**A search of selenium-doped crystals for a chosen gap between filled and empty levels**

The question is which of 12 selenium-doped crystals has a gap between filled and empty levels of 2.356 eV, within 0.200 eV. The gap between filled and empty levels is calculated with PBEsol in the unnamed plane-wave code, one candidate at a time.

Earlier calculations have already provided the distance to the site's neighbours of every candidate, summarised in the table that follows.

| candidate | crystal structure | defect | mean distance to neighbours (Å) |
|---|---|---|---|
| Ca2SiO4 | I4/mmm | Se-doped, cell of 35 atoms | 2.31 |
| ZnCd2Hg3Te3S3 | Cm | Se-doped, cell of 36 atoms | 2.43 |
| Bi2SiO5 | Cmc2_1 | Se-doped, cell of 32 atoms | 2.20 |
| SnPbTe2 | R-3m | Se-doped, cell of 28 atoms | 3.07 |
| Li2O | Pnma | Se-doped, cell of 48 atoms | 2.34 |
| CdAg2SiS4 | Pmn2_1 | Se-doped, cell of 32 atoms | 2.27 |
| ZnI2 | – | Se-doped, sheet, cell of 36 atoms | 2.39 |
| HgTe | zinc blende | Se-doped, cell of 32 atoms | 2.96 |
| NbAu3Te4 | P-43m | Se-doped, cell of 32 atoms | 2.56 |
| AlCdBiTe | R3m | Se-doped, cell of 28 atoms | 2.63 |
| Si3N4 | P31c | Se-doped, cell of 28 atoms | 1.96 |
| TiS2 | Fd-3m | Se-doped, cell of 48 atoms | 2.54 |

Earlier results for selenium-doped crystals point to a tendency for the gap between filled and empty levels to be smaller when the distance to the site's neighbours is larger, and the search makes use of this.

Starting with Se-doped ZnI2, the calculation gives 0.571 eV. The value is too low, which points to a smaller distance to the site's neighbours. The next choice, Se-doped Si3N4 at 1.96 Å, yields 2.369 eV. The value is close enough to the target of 2.356 eV, so the search ends with this crystal.